### Searching films with (110) faces for a target electron affinity

We search 10 films with (110) faces for one with an electron affinity of 2.0 eV, within 0.1 eV, and calculate each candidate in turn with PBE0@PBE in GPAW 26.7.0. We relax the crystal structures with PBE before these calculations.

Previous calculations supply the band gap for all candidates. We list them here.

\begin{tabular}{lrrr}
\hline
candidate & crystal structure & film & band gap (eV) \\
\hline
ZnO(110) & zinc blende & 4.9 Å & 3.899 \\
Rb2K3Cl5(110) & – & 11 Å, Rb at the surface & 6.227 \\
SrCO3(110) & Pnma & 11.2 Å & 5.912 \\
MgO(110) & rock salt & 15.0 Å & 4.396 \\
Cd2As2O7(110) & C2/m & 16.7 Å & 4.175 \\
BN(110) & zinc blende & 6.4 Å & 4.448 \\
Mg2SO(110) & P4/mmm & 14.6 Å & 5.193 \\
TlI(110) & rock salt & 12.6 Å & 3.482 \\
Y2Si2O7(110) & C2/m & 10.8 Å & 6.626 \\
SrCa2H2F4(110) & – & 10 Å, H at the surface & 6.284 \\
\hline
\end{tabular}

For films with (110) faces, earlier results link a larger band gap to a smaller electron affinity in most cases, and we pick candidates accordingly. We start with TlI(110), which gives 2.7 eV. Too high, so we pick Cd2As2O7(110), with a larger band gap of 4.175 eV, and get 4.8 eV. Cd2As2O7(110) moves the result away from the target, which shows the limits of the band gap as a guide. Since the value is too high, we try Y2Si2O7(110), which has a larger band gap (6.626 eV). It gives 1.4 eV. Fitting a straight line to the last two results gives about 6.193 eV for the band gap. The closest candidate left is Rb2K3Cl5(110) (6.227 eV), which yields 0.7 eV. Contrary to the rule of thumb, the value for Rb2K3Cl5(110) lies further off, so the band gap is not the whole story. Since the value is too low, we try Mg2SO(110), which has a smaller band gap (5.193 eV). It gives 2.0 eV. This is the crystal we look for, and no further candidates are needed.